**Finding the biaxial strain in the (110) plane at which TiNbN2 (P4/mmm) reaches a target density**

We determine at what biaxial strain in the (110) plane the density of TiNbN2 (P4/mmm) comes to 6.770 g/cm³ within a tolerance of 0.008 g/cm³. The calculations are carried out with CHGNet 0.3.0 in the chgnet package. Only the settings 0, +0.8, +1.6 and +2.4 % are admissible in the runs, which means that the search proceeds over these values alone.

At 0 %, the starting point of the search, the result is 6.790 g/cm³. As the current result is too high and stretching a crystal usually lowers its density, the search continues on the side this indicates, with +0.8 %. That run gives 6.748 g/cm³. The target of 6.770 g/cm³ is bracketed by the results for 0 % and +0.8 %, two neighbouring settings, but both remain outside the tolerance. Of the two, 0 % comes closest with 6.790 g/cm³. Linear interpolation suggests that the target would be met at about +0.38 %.